# The ionisation energy across films that contain gallium and the search for a target value

Which of 10 films that contain gallium reaches an ionisation energy of 6.6 eV within 0.1 eV? We answer this by calculating each candidate in turn with PBE in VASP.

The table below lists the band gap of every candidate from earlier calculations.

| candidate | crystal structure | film | band gap (eV) |
|---|---|---|---|
| GaAlAs2(11-20) | P3m1 | 8.1 Å | 1.6 |
| AlGaAg2O4(11-20) | P-3m1 | 4.5 Å | 1.2 |
| GaAlSb2(010) | Cm | 4.4 Å | 1.2 |
| AlGa2InO6(100) | – | 12 Å, In at the surface | 2.3 |
| GaIn4P5(11-20) | R3m | 6.2 Å | 0.7 |
| Ga2In3As4P(11-20) | R3m | 8.4 Å | 1.0 |
| AlGa5N6(10-10) | P31m | 14.4 Å | 1.9 |
| Al3Ga2Sb4As(11-20) | R3m | 6.5 Å | 0.2 |
| GaBSb2(11-20) | R3m | 8.1 Å | 0.3 |
| Al5Ga2N7(11-20) | – | 11 Å, Ga at the surface | 2.6 |

Earlier results for films that contain gallium show that those with a larger band gap mostly have a higher ionisation energy. This guides the choice of candidates.

The search starts with GaAlSb2(010) and yields 5.0 eV.

The value falls short, so we move to AlGa2InO6(100), with a larger band gap of 2.3 eV. It returns 6.6 eV.

The search therefore ends with this crystal after two runs.